At what biaxial strain in the (001) plane does the density of Cs2Pb2IBr2Cl3 (Pmm2) reach 4.428 g/cm³, within 0.010 g/cm³? Calculations with PET-MAD-S 1.6 in UPET answer this. For this search, the available settings are -1, 0, +1 and +2 %. Values in between cannot be calculated.

The search begins at 0 %, with a result of 4.386 g/cm³.

Here the result is too low. It is known that stretching a crystal usually lowers its density. Following this, we try -1 %. It yields 4.455 g/cm³.

No setting meets the tolerance. The target of 4.428 g/cm³ lies between the results for -1 % and 0 %, which are neighbours. Neither is close enough. The closest is -1 %, with 4.455 g/cm³. A straight line between the two results reaches the target at about -0.6 %.